Which of 13 crystals of space group Pmm2 that contain silicon has a Debye temperature of 520.1 K, within 10.0 K? We calculate the Debye temperature for one candidate at a time with MACE-MPA-0 in MACE 0.3.16. From earlier calculations, the volume per atom of every candidate is already known:

```
candidate       volume per atom (Å³)
Ni2SiGe                       12.369
Si3GeSnC3                     14.150
NiIrSiGe                      13.525
TiVSi2                        13.679
HfSi2Ge2Sn3O16                10.654
Pd2SiGe                       14.982
HfSi2GeO8                      9.565
Co5PdSi5Ge                    11.912
ZrPtSiGe                      17.207
Ti2SiC                        13.381
Zr2Pt2Si3Ge                   16.919
Hf3Si2Ge2SnO16                10.671
PdPt5Si5Ge                    14.684
```

Earlier results for crystals of space group Pmm2 that contain silicon show that those with a larger volume per atom mostly have a lower Debye temperature. This guides the choice of the next candidate. First, we calculate NiIrSiGe and obtain 263.8 K. Too low, so we turn to HfSi2GeO8, whose volume per atom of 9.565 Å³ is smaller. It gives 715.8 K. A linear estimate from the last two results points to a volume per atom near 11.280 Å³. The closest remaining candidate is Hf3Si2Ge2SnO16, at 10.671 Å³, and it yields 594.4 K. From a straight line through the two latest points, the target lies at a volume per atom of about 11.348 Å³. Among the rest, Co5PdSi5Ge with 11.912 Å³ is closest. It returns 422.0 K. The search ends here without a match. The results so far and the search rule place the wanted crystal at volume per atom between 10.671 Å³ and 11.912 Å³, but none of the untried candidates falls in that range. The closest result is that of Hf3Si2Ge2SnO16, at 594.4 K.